At which biaxial strain in the (001) plane does the mean nearest-neighbour distance of AlGa2As2P (I-4m2) come to 2.453 Å, within 0.002 Å? We answer this with PBE calculations in VASP. At present, runs can be done only at 0, +1, +2 and +3 %.

Starting at +3 % gives 2.468 Å. The value so far is too high. Since stretching a crystal usually moves its atoms apart, the next run used +1 %, which gave 2.449 Å. Between +1 % and +3 % lies the target, so we run at +2 %. It gives 2.459 Å. The target of 2.453 Å lies between the results for +1 % and +2 %, which are neighbouring settings, but neither result is within tolerance. The closest is +1 %, with 2.449 Å. A straight line between the two results reaches the target at about +1.4 %.